We want to find the pressure that brings the volume per atom of Ge (diamond) to 22.2 Å³, within 0.1 Å³. The volume per atom is calculated with PBEsol, using Quantum ESPRESSO 7.5. Runs are possible at 0, 1, 2 and 4 GPa and at no other setting.

We start at 0 GPa, which gives 22.8 Å³. The value so far is too high. Since pressure lowers the volume per atom, the next run moves to 2 GPa, which gives 22.2 Å³. This is within the tolerance, so the search ends here after two runs.